### Which of the crystals of space group R3m has the wanted mean nearest-neighbour distance

The task is to find, among 14 crystals of space group R3m, a crystal with a mean nearest-neighbour distance of 2.428 Å. The tolerance is 0.030 Å. The calculations use PBE in SIESTA, one candidate at a time. We know the mean atomic mass of each candidate in advance. The table shows these values.

| candidate | mean atomic mass (u) |
|---|---|
| Al3Ga4As4N3 | 50 |
| MgZn4O5 | 37 |
| Mg3ScGaO6 | 26 |
| AlGaPN | 35 |
| Ti2Mo2C3 | 46 |
| Al2Cu4Pt | 72 |
| Na2Mg2CO | 20 |
| ZnSiP2 | 39 |
| Si2Ge3 | 55 |
| In3BAs4 | 82 |
| HgCdTe2 | 142 |
| Ge2Sn3Pb9 | 169 |
| NiAgAsCl | 69 |
| Cd3GeS4 | 67 |

For crystals of space group R3m, earlier results link mean atomic mass and mean nearest-neighbour distance. When the mean atomic mass is higher, the mean nearest-neighbour distance is mostly larger as well. This guides the search.

First, Al2Cu4Pt is calculated. Its mean nearest-neighbour distance is 2.575 Å.

The value is too high. We therefore choose a crystal with a lower mean atomic mass. That crystal is Al3Ga4As4N3, with 50 u. It gives 2.153 Å.

A linear estimate from the last two results points to a mean atomic mass of about 64 u. The closest remaining candidate is Cd3GeS4, with 67 u. Its result is 2.622 Å.

By a straight line through the last two results, the target lies near a mean atomic mass of 60 u. We take Si2Ge3, whose mean atomic mass of 55 u is closest among those left. It gives 2.436 Å.

The result lies within the tolerance. So this is the crystal sought.